Question: at which biaxial strain in the (001) plane does the volume per atom of MnSi (P2_13) reach 11.50 Å³, within 0.02 Å³? Answered with MACE-MPA-0 calculations in MACE. Calculations can be done at -2.4, -1.6, -0.8 and 0 % only.

At 0 % the calculation gives 11.77 Å³. The last result is too high, and stretching a crystal usually gives it more volume. The next run therefore uses -1.6 % and gives 11.49 Å³. This is within the tolerance, so the search ends. By interpolation, 11.50 Å³ exactly would fall at about -1.543 %.